**Setting biaxial strain in the (010) plane so that AlGa6InN8 (Pm) has the wanted mean nearest-neighbour distance**

PET-OMat-S calculations in UPET are used to find the biaxial strain in the (010) plane at which AlGa6InN8 (Pm) has a mean nearest-neighbour distance of 1.9550 Å, to within 0.0009 Å. Calculations can be done at -1, -0.5, 0, +0.5 and +1 % only.

The first run, at 0 %, gives 1.9594 Å.

The last result is too high, and stretching a crystal usually moves its atoms apart. The next run therefore uses -0.5 % and gives 1.9549 Å. That is near enough to 1.9550 Å, so the search ends after two runs.